The aim is to find, among 9 films with (100) faces, a crystal whose work function comes to 4.67 eV within 0.06 eV. The work function of one candidate at a time is calculated with PBEsol in Quantum ESPRESSO 7.5.

Earlier calculations supply the mean nearest-neighbour distance of the candidates, and the table below gathers these values.

```
candidate       crystal structure                   film  mean nearest-neighbour distance (Å)
WMoO4(100)                   Cmmm                 10.5 Å                                1.942
MgSc2V2Cd(100)               Cmmm                  5.7 Å                                2.667
CoSbS(100)                 Pmn2_1                  5.4 Å                                2.201
Nb3CN2(100)                  C2/m                  9.4 Å                                2.101
Hf5TiC6(100)                 C2/m                  4.8 Å                                2.220
Cr2SO3(100)                     –  9 Å, S at the surface                                1.890
Rh5Ru(100)                   C2/m                 22.7 Å                                2.633
TiWSi2(100)                  Imm2                  6.2 Å                                2.494
Pd2SiGe(100)               Pmn2_1                  5.2 Å                                2.409
```

In earlier results for films with (100) faces, a smaller work function mostly appears together with a larger mean nearest-neighbour distance, and the search used this relation to decide which candidates to calculate. The search starts with Cr2SO3(100), whose work function comes out at 5.74 eV. That result is too high, so the next candidate is a crystal with a larger mean nearest-neighbour distance: Hf5TiC6(100), whose mean nearest-neighbour distance is 2.220 Å. It gives 3.66 eV. A straight line through the last two results puts the target at a mean nearest-neighbour distance of about 2.060 Å. Of the candidates left, Nb3CN2(100) comes closest, with 2.101 Å, and gives 3.92 eV. That result is too low, so the next candidate is a crystal with a smaller mean nearest-neighbour distance: WMoO4(100), whose mean nearest-neighbour distance is 1.942 Å. It gives 5.11 eV. The search ended after four runs without a match. Taken together, the results so far and the rule that guided the search point to a crystal with a mean nearest-neighbour distance between 1.942 Å and 2.101 Å, but none of the untried candidates falls in that range. The closest result was that of WMoO4(100), at 5.11 eV.